The target is a mean nearest-neighbour distance of 2.0462 Å, within 0.0300 Å, among 12 crystals that contain vanadium. The mean nearest-neighbour distance is obtained for one candidate at a time from PET-OMat-S calculations in UPET. The following table gives the mean atomic mass of every candidate, which is known in advance.

```
candidate  structure  mean atomic mass (u)
TaVN          P4/nmm                    82
HfV2MoO8          P2                    42
VCr2AlO6          R3                    28
TaNbVCN2        Amm2                    61
Ta4V6SiGe      P-3m1                    94
TiTaVC2          R3m                    61
V2Se8I          I422                    78
VAu4O4         I-42m                   100
ZrVCo6Ge5      P-6m2                    66
Hf2NbVO8        Cmm2                    52
HfVSi2          Pmmm                    71
ZrTi2VN4      P4/mmm                    37
```

Earlier results for crystals that contain vanadium show that those with a higher mean atomic mass mostly have a larger mean nearest-neighbour distance. This guides the choice of candidates. Starting with TaNbVCN2, the calculation gives a mean nearest-neighbour distance of 2.0851 Å. As the value exceeds the target, the next candidate is chosen with a lower mean atomic mass. This is HfV2MoO8 (42 u), which yields 1.9535 Å. A straight line through the last two results puts the target at a mean atomic mass of about 55 u. Of the remaining candidates, Hf2NbVO8 comes nearest (52 u), and it gives 2.0321 Å. This crystal is the one looked for, and no further candidates need to be examined.